### Finding the biaxial strain in the (001) plane that gives Ga2O3 (C2/m) a target band gap

We want the band gap of Ga2O3 (C2/m) to come to 1.80 eV, give or take 0.03 eV, and we look for the biaxial strain in the (001) plane that does this. Each run is a PBE calculation in Quantum ESPRESSO. The available settings are -1.5, 0, +1.5 and +3 %, and no others can be used for a run.

At -1.5 %, the starting point, the result is 2.14 eV. The first run used a setting at one end of the range, and its value came out too high. That leaves only settings on one side, so the next run uses +1.5 %, which gives 1.79 eV. That is within the tolerance, and the search ends here. An interpolation between the runs puts exactly 1.80 eV at roughly +1.41 %.